# Tuning the minimum direct gap of SiO2 (P4_12_12) by pressure

Target: a minimum direct gap of 5.65 eV ± 0.01 eV for SiO2 (P4_12_12). Parameter varied: pressure. Method: PBEsol, VASP. The available settings are limited to 0, 1.5, 3 and 6 GPa, and each run uses one of these.

Starting at 0 GPa, the calculation yields 5.55 eV. Since the result at the extreme setting was already too low, the search continues on the one remaining side with 3 GPa, which gives 5.71 eV. Estimate (straight line through the last two runs): about 1.9 GPa. Next run at 1.5 GPa, nearest available. Result: 5.65 eV. This meets the target of 5.65 eV within the tolerance, and the search stops here.